**Search over biaxial strain in the (001) plane for a target minimum direct gap in AlB2N3 (I-4m2)**

Using revPBE in VASP 6.6.1, the biaxial strain in the (001) plane is varied until the minimum direct gap of AlB2N3 (I-4m2) lies within 0.010 eV of 3.730 eV. Runs are possible at -1.6, -0.8, 0, +0.8 and +1.6 % only, so the answer has to be one of these settings.

A first run is made at 0 % and gives 3.600 eV.
This is too low, and one run does not show which way to go, so a second run is made at +0.8 %. It gives 3.542 eV.
The last two runs, joined by a straight line, point to about -1.79 %. The run is made at -1.6 %, the nearest available setting, with a result of 3.726 eV.
Here the target of 3.730 eV is met within the tolerance, after three runs in total.